## Screening crystals that contain aluminium by their band gap

This section shows how to search a set of 9 crystals that contain aluminium for a band gap of 2.24 eV, within 0.07 eV. The band gap of each candidate is calculated in turn with r2SCAN in GPAW 26.7.0. All structures had been relaxed beforehand, using PBE. The following table lists the known mean atomic mass of each crystal.

```
candidate            structure  mean atomic mass (u)
Al4Sb2AsP                 Fmm2                    57
YAlO3         cubic perovskite                    33
Al2Cu2Se3S                  C2                    56
Al5Sb2P3                    C2                    47
Zn2Al2GaInO8                Cm                    36
TaMnAlCo                 F-43m                    80
AlRh                 CsCl type                    65
Al6As5P                   P31m                    47
AlIn2As2P                 P3m1                    73
```

To choose among the candidates, we can draw on earlier results for crystals that contain aluminium. In these, crystals with a higher mean atomic mass mostly have a smaller band gap.

For the first run we choose Al4Sb2AsP, and obtain 1.16 eV. Since the value is too low, the next candidate should have a lower mean atomic mass. We take Al5Sb2P3 (47 u) and find 1.54 eV. The result falls short of the target. Following the rule of thumb, we move to a lower mean atomic mass and calculate Zn2Al2GaInO8, whose mean atomic mass is 36 u. The result is 2.28 eV. With this result we have found the crystal we were looking for, and no further candidates need to be examined.